### The biaxial strain in the (100) plane at which Na2CoGeO4 (Pmn2_1) reaches a given density

For Na2CoGeO4 (Pmn2_1), the density should be 3.58 g/cm³, within 0.01 g/cm³. Which biaxial strain in the (100) plane gives this? SevenNet-l3i5 calculations in SevenNet are used to find out. The choice of setting is limited to -2, -1, 0, +1 and +2 %.

At 0 %, the first run gives 3.63 g/cm³. The value so far is too high. We know that stretching a crystal usually lowers its density. So the next setting is +2 %. It gives 3.53 g/cm³.

A straight line through the last two runs reaches the target at about +1.0 %. The nearest available setting is +1 %. It gives 3.58 g/cm³. The result is close enough to 3.58 g/cm³. The search ends after three runs.